**Tuning the density of WMoTe2S2 (P3m1) by strain along [1-100] under uniaxial stress**

Using rev-vdW-DF2 in VASP, we search for the strain along [1-100] under uniaxial stress at which WMoTe2S2 (P3m1) has a density of 7.65 g/cm³, to within 0.01 g/cm³. Calculations are available only at -1.6, -0.8, 0, +0.8 and +1.6 %.

We begin at 0 %, which gives 7.72 g/cm³. The value so far is too high. Since stretching a crystal usually lowers its density, the next run used +0.8 %, which gave 7.68 g/cm³.

The linear estimate from the last two runs places the target near +1.40 %. We run at +1.6 %, the closest available setting, and obtain 7.64 g/cm³. This result lies within the tolerance, which ends the search after three runs.